Calculations with PBEsol in GPAW were used to establish at which pressure the lattice parameter a of Mg2Cd4Se3S3 (P3m1) comes to 4.13 Å, with a tolerance of 0.01 Å. The runs are restricted to the settings 0, 2, 4, 6 and 8 GPa.

At 0 GPa, the first calculation yielded 4.17 Å.

It is known that pressure usually shortens the lattice parameters. Because the current value is too high, 4 GPa was chosen next, and it yielded 4.09 Å.

A straight line through the last two runs reaches the target at about 2.0 GPa. The nearest available setting, 2 GPa, gave 4.13 Å.

This is within the tolerance of the target, and the search was ended after three runs.